Question: which share of O replaced by S gives Ca3SiO (Imma) a lattice parameter b of 9.4900 Å, to within 0.0090 Å? Runs with the unnamed plane-wave code at the r2SCAN level settle it. The possible settings are 0, 8.33, 12.5 and 25 %, and no others.

The run at 8.33 % comes first and gives 9.4742 Å. That is too low, and one run does not show which way to go, so a second run follows at 0 %. It gives 9.3871 Å. That moved away from the target. Going the other way, to 12.5 %, gives 9.5191 Å. No available setting reaches 9.4900 Å within tolerance. It lies between the results for the neighbours 8.33 % and 12.5 %, of which 8.33 % is closer, with 9.4742 Å. A straight line between them gives about 9.8 %.